# Matching the volume per atom of LiNb (CsCl type) to a goal through the share of Nb replaced by Ti

Using PBEsol in the unnamed code, we look for the share of Nb replaced by Ti that brings the volume per atom of LiNb (CsCl type) to 14.784 Å³, with a tolerance of 0.020 Å³. The available settings are limited to 0, 25, 50, 75 and 100 %.

The first calculation is done at 75 %. It comes out at 15.128 Å³. Too high so far. To see which way the value moves, we make a second run at 100 %, which gives 15.464 Å³. A linear estimate from the last two runs points to about 49 %. The nearest setting we can use is 50 %, and it gives 14.927 Å³. The last two runs, joined by a straight line, put the target at roughly 37 %. At 25 %, the closest setting to that, the result is 14.823 Å³. The change helped but fell short, so we continue in the same direction to 0 %, which yields 14.774 Å³. This is close enough to the target, and no further runs are needed.

All the runs from this section are collected in the following table, in the order in which they were done.

| share replaced (%) | volume per atom (Å³) |
|---|---|
| 75 | 15.128 |
| 100 | 15.464 |
| 50 | 14.927 |
| 25 | 14.823 |
| 0 | 14.774 |